**Status of the search among crystals of space group P6_3mc for a wanted shear modulus**

The question is which of 11 crystals of space group P6_3mc has a shear modulus of 18.6 GPa, within 1.0 GPa. I answer it by calculating the candidates one after another with PET-OMat-S+D3(BJ) in UPET 0.3.1. The table below gives the formation energy of each candidate, as known from earlier calculations.

| candidate | formation energy (eV/atom) |
|---|---|
| GaSe | −0.557 |
| Al2SeS | −0.773 |
| GaInS2 | −0.630 |
| VInC2 | 0.712 |
| NbInC2 | 0.604 |
| Ga2TeSe | −0.408 |
| ZnPbTe2 | −0.175 |
| SiSnC2 | 0.356 |
| TaInC2 | 0.512 |
| TaGaC2 | 0.322 |
| GeSeS | −0.237 |

For crystals of space group P6_3mc, the shear modulus is mostly higher where the formation energy is higher, according to earlier results. This guided my choice.

Starting with GaInS2, I get 16.3 GPa for the shear modulus. The value is below the target. I therefore chose GaSe, with its higher formation energy of −0.557 eV/atom, and got 18.2 GPa. This is the crystal I was looking for, so the search ends after two runs.